### Search among crystals that contain tin for a wanted longitudinal speed of sound

We searched 12 crystals that contain tin for one with a longitudinal speed of sound of 4.3 km/s, within 0.1 km/s, calculating the longitudinal speed of sound of each candidate in turn with PET-OMat-S in UPET 0.3.1.

Earlier calculations had given the volume per atom for every candidate. The values were as follows.

| candidate | structure | volume per atom (Å³) |
|---|---|---|
| Si3GeSn2N8 | Pm | 12.81 |
| NiSnTe2 | R-3m | 24.32 |
| CdSn3O4 | Pm-3m | 15.98 |
| Zr3Sn3N8 | R-3m | 13.80 |
| HfTi2SnO8 | P2 | 13.02 |
| PtSn3Se4S4 | C2/m | 25.40 |
| CuSnTeSe | R3m | 23.55 |
| Mn2CoCuGeSn | P-6m2 | 14.16 |
| Ag12SnSb3 | Fmm2 | 19.70 |
| Si4GeSn2C5 | P3m1 | 13.96 |
| Ge5SnTe4Se2 | Cm | 27.76 |
| ZnSnN2 | P-4m2 | 13.91 |

Previous results for crystals that contain tin pointed to a lower longitudinal speed of sound in those with a larger volume per atom, and this served as the guide for the search.

The calculation for the first candidate, Ag12SnSb3, gave 3.2 km/s. That was too low, so a crystal with a smaller volume per atom came next: CdSn3O4, whose volume per atom was 15.98 Å³. It gave 4.4 km/s. This was the crystal in question, found after two runs.